Transverse speed of sound of crystals that contain zirconium: selection of a candidate

Among 14 crystals that contain zirconium, one with a transverse speed of sound of 3.456 km/s within 0.060 km/s is sought. Each candidate is calculated separately using PET-MAD-S 1.6 in UPET 0.3.1.

The table lists the mean atomic mass of the candidates, which is already available.

| candidate | structure | mean atomic mass (u) |
|---|---|---|
| ZrHfTiN3 | Imm2 | 59.93 |
| Zr2Ge2PI | P4mm | 80.93 |
| ZrHf2NbN4 | Cmmm | 74.64 |
| ZrTiPd2Sn2 | P-4m2 | 98.23 |
| Zr4GeP7 | Pm | 54.53 |
| Zr2Zn | I4/mmm | 82.61 |
| ZrSi4C5 | I-4 | 26.36 |
| ZrHfCN | Pm | 73.93 |
| ZrWO4 | Pc | 56.51 |
| Zr2Hf2CN2 | I-4m2 | 82.78 |
| ZrHfTiRuN4 | P2/m | 59.33 |
| ZrAg2WO6 | R-3 | 58.68 |
| Zr2HfTiSi4 | P2_1 | 65.14 |
| ZrZnN2 | P3m1 | 46.15 |

The choice was guided by earlier results for crystals that contain zirconium, in which a higher mean atomic mass mostly comes with a lower transverse speed of sound.

The search begins with ZrAg2WO6, which gives 3.011 km/s. Too low a value calls for a lower mean atomic mass. The next candidate, ZrZnN2 with 46.15 u, gives 3.790 km/s. A straight line through the last two results puts the target at a mean atomic mass of about 51.52 u. Of the candidates left, Zr4GeP7 comes nearest, with 54.53 u, and it gives 3.784 km/s. Because the result is too high, ZrWO4 is calculated next, as its mean atomic mass of 56.51 u is higher. It gives 3.101 km/s. Based on the results and the rule used to guide the search, the crystal sought should have a mean atomic mass between 54.53 u and 56.51 u. None of the remaining candidates falls within these limits, so the search was stopped. The nearest value came from Zr4GeP7 (3.784 km/s).